I am looking for the pressure at which the density of states near the Fermi level of CdCuS2 (P-4m2) comes to 0.714 states/eV per atom (within 0.005 states/eV per atom), using LDA in Elk. All structures were relaxed beforehand with PBE, and I kept them fixed for the calculations reported here. For this question I am limited to the settings 0, 2, 4 and 6 GPa, and I cannot place runs between them.

At 6 GPa I get 0.684 states/eV per atom. First run: extreme setting, value too low. Remaining settings lie on one side. Run at 2 GPa gives 0.749 states/eV per atom. On a linear estimate through the last two runs, the target lies at about 4.2 GPa. I used 4 GPa, the nearest available, and obtained 0.717 states/eV per atom. That is close enough to the target of 0.714 states/eV per atom, and the search ends here.